The search seeks, among 11 crystals of 5 elements, one with a density of 3.6 g/cm³ to within 0.1 g/cm³, calculating each candidate in turn with optPBE-vdW in VASP 6.6.1. Known values of mean atomic mass for the candidates are as follows.

| candidate | mean atomic mass (u) |
|---|---|
| ZnCuAgSiSe4 (I-4) | 72.60 |
| Au2C2SN2O (Pm) | 61.75 |
| Zn4AlGaAg2Se8 (Amm2) | 75.36 |
| ZnAgAuGeTe4 (P2) | 119.16 |
| ZnAgAuGeTe4 (I-4) | 119.16 |
| MgCuAgSiSe4 (I-4) | 67.46 |
| Cs4Ca4SbAs2P (I4mm) | 82.88 |
| H2C6S2I2O (P-1) | 31.38 |
| Ag2C2SN2O (Pm) | 39.48 |
| H3C8NOF2 (P2_1/c) | 11.14 |
| CuAgHgSiSe4 (I-4) | 89.50 |

Among crystals of 5 elements, a higher mean atomic mass has mostly gone with a higher density in earlier results. The choice of candidates follows this rule.

Calculation begins with H3C8NOF2, whose density is 1.8 g/cm³. Since the value is too low, Au2C2SN2O follows, with its higher mean atomic mass of 61.75 u. The result is 5.3 g/cm³. A straight line through the last two results puts the target at a mean atomic mass of about 37.17 u. Of those left, Ag2C2SN2O comes nearest (39.48 u) and gives 3.6 g/cm³. This crystal is therefore the one sought, and the search ends.